Our goal here is a mean nearest-neighbour distance of 1.9362 Å for Al2Ga3InN6 (Cm), within 0.0007 Å. We vary the strain along [100] under uniaxial stress and calculate each setting with PBEsol in VASP. The runs are limited to -2, -1, 0, +1 and +2 %, and nothing in between.

Running first at -1 %, we get 1.9252 Å. Right now we are too low. Here the physics helps: stretching a crystal usually moves its atoms apart. That points us to 0 %, which gives 1.9288 Å. The linear estimate from the last two runs puts the target at about +2.1 %. So we go to +2 %, the nearest setting we have, which gives 1.9358 Å. With 1.9358 Å at +2 %, we meet the target of 1.9362 Å and stop.